Thickness of a film with (001) faces and the band gap of BaSe (rock salt)

The target was a band gap of 2.04 eV, within 0.01 eV, for BaSe (rock salt), to be reached by choosing the thickness of a film with (001) faces. The calculations were done with PBE in PySCF. Before these calculations, all structures were relaxed with r2SCAN. Only 6.7, 10, 13.3 and 16.7 Å were available as settings for the runs.

The starting point was 16.7 Å, where the value came out as 2.00 eV. The value from the first run, made at the edge of the available settings, was too low. This left settings on one side only. 10 Å came next and gave 2.07 eV.

The target was enclosed by the results at 10 Å and 16.7 Å, and 13.3 Å, lying between them, came next. The value there was 2.03 eV. The result matched the target of 2.04 eV within the tolerance, and no further runs were made.